## Screening films that contain aluminium for a target ionisation energy

We screen 12 films that contain aluminium for an ionisation energy of 5.64 eV, within 0.08 eV, calculating one candidate after another with r2SCAN in GPAW. Before the calculations, each structure was relaxed with PBE. Earlier calculations give the band gap of each candidate, listed below.

```
candidate,crystal structure,film,band gap (eV)
AlGaO3(0001),–,"9 Å, Ga at the surface",4.159
Ga3AlN4(010),Cm,8.0 Å,2.290
CsAlBr4(100),Pnma,12.6 Å,5.085
Al4GaP5(100),I-4,8.7 Å,0.938
AlIn4As5(010),Cm,6.5 Å,0.743
Al2GaAs3(100),Imm2,10.2 Å,1.144
GaAlP2(11-20),P3m1,3.9 Å,2.411
Al2Ga2InAs5(010),Cm,4.1 Å,2.072
AlGa2N3(010),Imm2,4.8 Å,1.632
RbAlF4(100),P4/mbm,10.4 Å,6.900
GaAlAs2(11-20),R3m,8.1 Å,1.427
Al2BiAs(11-20),R3m,8.6 Å,0.986
```

In films that contain aluminium, earlier results link a larger band gap mostly to a higher ionisation energy. This trend guides which candidate comes next. Al2GaAs3(100) comes first and gives 5.49 eV. The result is too low. Next is GaAlAs2(11-20), whose band gap is larger (1.427 eV), giving 5.47 eV. With GaAlAs2(11-20), the result moved away from the target despite its band gap. The band gap is thus only a partial guide, and the search proceeds. To raise the result, Al2Ga2InAs5(010) is chosen for its larger band gap of 2.072 eV. It gives 5.64 eV. This lies within tolerance, so this crystal is the one sought.